Out of 14 crystals of four elements, which has a formation energy of −2.766 eV/atom, within 0.100 eV/atom? I computed candidates one after another with LDA in SIESTA.

Previous calculations provide the mean nearest-neighbour distance for each candidate, listed below.

```json
[
  {"candidate": "TaPt3Se7S (P3m1)", "mean nearest-neighbour distance (Å)": 2.51},
  {"candidate": "TiSn2SeS5 (P3m1)", "mean nearest-neighbour distance (Å)": 2.54},
  {"candidate": "Y3Sc3AlN7 (R3m)", "mean nearest-neighbour distance (Å)": 2.25},
  {"candidate": "Nb2Si3GeC4 (R3m)", "mean nearest-neighbour distance (Å)": 1.97},
  {"candidate": "AlSiPS (P3m1)", "mean nearest-neighbour distance (Å)": 2.29},
  {"candidate": "Mg2SiGeO6 (C2/m)", "mean nearest-neighbour distance (Å)": 1.87},
  {"candidate": "Al3In2AsP4 (R3m)", "mean nearest-neighbour distance (Å)": 2.40},
  {"candidate": "Li2MgNb2O7 (I4/mmm)", "mean nearest-neighbour distance (Å)": 2.00},
  {"candidate": "Sr2HfRuO6 (P4/mcc)", "mean nearest-neighbour distance (Å)": 2.10},
  {"candidate": "YGa2InO6 (R3)", "mean nearest-neighbour distance (Å)": 1.98},
  {"candidate": "Ti3TaSi3Ge (Pm)", "mean nearest-neighbour distance (Å)": 2.48},
  {"candidate": "ZnPbAsP (I2_12_12_1)", "mean nearest-neighbour distance (Å)": 2.44},
  {"candidate": "Ta3Nb3PN5 (C2)", "mean nearest-neighbour distance (Å)": 2.19},
  {"candidate": "InAg5AsO6 (P312)", "mean nearest-neighbour distance (Å)": 2.05}
]
```

Earlier results for crystals of four elements show that a larger mean nearest-neighbour distance mostly goes with a higher formation energy, which guides the choice here.

1. Starting with AlSiPS: −0.573 eV/atom.
2. Above the target. A smaller mean nearest-neighbour distance is tried with Mg2SiGeO6 (1.87 Å), which gives −2.813 eV/atom.

That is the one, so no further candidates need to be checked.